Search over share of Te replaced by As for the lattice parameter c of Ga3Te2Se (Cm)

The question was at which share of Te replaced by As the lattice parameter c of Ga3Te2Se (Cm) reached 10.1626 Å, within 0.0100 Å. It was answered with PBE+D3(BJ) calculations in GPAW 26.7.0. Runs were available for 0, 8.33, 12.5 and 25 %, and only for these.

The first run, at 25 %, gave 9.9675 Å.
The value from the first run was too low. That run had used an extreme setting, so all remaining settings lay on one side of it, and 8.33 % came next, giving 10.2366 Å.
From the last two runs, a linear estimate placed the target near 12.9 %. Since 12.5 % was the closest available setting, it was used, giving 10.1627 Å.
This was within the tolerance, and the search ended after three runs.